At which pressure the lattice parameter c of LaHfNO2 (Pmma) reaches 5.8627 Å, within 0.0030 Å, is determined below by a series of MACE-MPA-0+D3(BJ) calculations in MACE. The available runs are restricted to the settings 0, 2.5, 5 and 7.5 GPa.

The first run, at 5 GPa, gives 5.8829 Å.

The last value was too high. Because pressure usually shortens the lattice parameters, the search continued at 7.5 GPa, where the value is 5.8623 Å.

The value is within the tolerance of the target, so the search stops here, after two runs in total.